The task is to find the strain along [100] under uniaxial stress at which Cd4TeSe2S (Pmm2) has a mean nearest-neighbour distance of 2.659 Å. A result within 0.001 Å counts. We use PBE in VASP 6.6.1. The available settings are -3, -1.5, 0, +1.5 and +3 %. No values in between can be computed here.

We start at 0 %. The result is 2.653 Å.
So far the value is too low. Since stretching a crystal usually moves its atoms apart, the search moves to +1.5 %. That run gives 2.656 Å.
Fit a straight line to the last two points. The target falls at roughly +3.0 %. So we run at +3 %, the nearest setting. We get 2.659 Å.
This is within the tolerance, and the search ends. In total we made three runs.